Selection among crystals that contain silicon by minimum direct gap

Which of 11 crystals that contain silicon has a minimum direct gap of 1.37 eV, within 0.20 eV, is determined by calculating the minimum direct gap of one candidate at a time with PBE0@PBE in GPAW 26.7.0. The calculations used structures previously relaxed with PBE. Known values of the mean atomic mass are available for all candidates and are given in the following table.

```
candidate         structure  mean atomic mass (u)
HfSi5N8                R-3m                    31
SiO2                    I-4                    20
HfSiC2                 P3m1                    58
RuSi                  P2_13                    65
Si3N4                 Fd-3m                    20
SiCO4                C222_1                    17
Si2GeN4               I-42d                    26
Hf2SiGeO8              Cmm2                    49
Si7SnC8                  Cm                    26
Zr5SiN8                 I-4                    43
GeSiO3     cubic perovskite                    30
```

Within crystals that contain silicon, earlier results associate a higher mean atomic mass mostly with a smaller minimum direct gap, which guides the choice.

Starting with SiCO4, the calculated minimum direct gap is 9.06 eV.

As the result lies above the target, RuSi is chosen next for its higher mean atomic mass of 65 u. It yields 1.28 eV.

The value is within the tolerance of the target, so this is the crystal that was looked for, and two runs were needed.